Question: which biaxial strain in the (001) plane brings the mean nearest-neighbour distance of Nb4N3 (I4/mmm) to 2.12 Å, within 0.01 Å? Method: PBEsol in VASP. Runs are available only at -3.6, -2.4, -1.2 and 0 %.

The search starts at 0 %. The result there is 2.16 Å. The last result was too high. The choice of the next setting follows from the fact that stretching a crystal usually moves its atoms apart. That setting is -1.2 %. It yields 2.15 Å.

Not far enough yet. The next setting is -3.6 %, further in the same direction. It gives 2.10 Å. A straight line through the last two runs reaches the target at about -2.6 %. The nearest available setting is -2.4 %. It gives 2.13 Å. This lies close enough to the target of 2.12 Å. The search stops after four runs.

The table below lists every run in chronological order.

```
strain (%)  mean nearest-neighbour distance (Å)
0                                          2.16
-1.2                                       2.15
-3.6                                       2.10
-2.4                                       2.13
```